This search looks for the pressure at which the lattice parameter c of Hg3SeS2 (P3m1) comes to 10.324 Å, within 0.020 Å. Each run uses PBE in Quantum ESPRESSO 7.5. Only the values 0, 2, 4 and 6 GPa can be sampled in the calculations.

The first run, at 2 GPa, gives 10.430 Å. The last value was too high. It is known that pressure usually shortens the lattice parameters. This points to 4 GPa as the next setting. The run gave 10.321 Å. The result is within the tolerance, so the search stops. In total we made two runs. The runs, interpolated, place an exact 10.324 Å at about 3.94 GPa.